To determine the biaxial strain in the (100) plane at which MoP2 (Cmc2_1) attains an in-plane stress of 3.48 GPa, within 0.80 GPa, a series of r2SCAN+rVV10 calculations was carried out in the unnamed plane-wave code. Only the settings -2, -1, +1 and +2 % can be examined, as the runs are restricted to these values.

The first calculation, at +2 %, gives 7.71 GPa. Because more stretching needs more tensile stress, a result that is too high points to the side of the range where +1 % lies, and the run at that setting gave 4.02 GPa. This is close enough to the target of 3.48 GPa, and the search ended after two runs.